# Search over the biaxial strain in the (100) plane for a target mean nearest-neighbour distance in Ti2NiIrSi2 (Pmn2_1)

The target is a mean nearest-neighbour distance of 2.3930 Å ± 0.0020 Å for Ti2NiIrSi2 (Pmn2_1). The biaxial strain in the (100) plane is varied and each setting is evaluated with PBEsol in VASP 6.6.1. Calculations are available only at the following settings: -3, -1.5, 0, +1.5 and +3 %.

An initial run at 0 % gives 2.4242 Å.

The result so far is too high. Given that stretching a crystal usually moves its atoms apart, -3 % is chosen next and yields 2.3926 Å.

As this is within tolerance of the target value, no further runs are needed.